The task is to pick from 16 crystals that contain iridium one whose density of states near the Fermi level is 0.6 states/eV per atom, to within 0.1 states/eV per atom. I run PBEsol calculations in FLEUR for one candidate after another.

Known in advance is the mean atomic mass of each candidate, as follows.

```
candidate    structure  mean atomic mass (u)
NiIr3            P-6m2                   159
TaCo2Ir         P4/mmm                   123
Al4Co2NiIr      P4/mmm                    60
AlCuIr            Fmmm                    94
Co2NiIr           P3m1                    92
PtRhIr2         P4/mmm                   171
Ti4FeCoIr2        R-3m                    86
CoIr             P-3m1                   126
NiIrRu2          P-6m2                   113
Al4CuIr         P4/mmm                    61
AuIr         CsCl type                   195
CuIr           WC type                   128
CoNi2Ir3Si3      I-4m2                    93
Li3Hf2Ir3B         R3m                   107
Ti2Ta2NiIr5       P4mm                   148
Li2ZnIr          F-43m                    68
```

In earlier results for crystals that contain iridium, the density of states near the Fermi level is mostly higher when the mean atomic mass is higher. This tells me which candidate to try.

First I calculate Al4CuIr: 0.4 states/eV per atom.

Too low. I move to a higher mean atomic mass and choose Ti4FeCoIr2 (86 u), which gives 0.6 states/eV per atom.

The result is within the tolerance, so this is the crystal I wanted.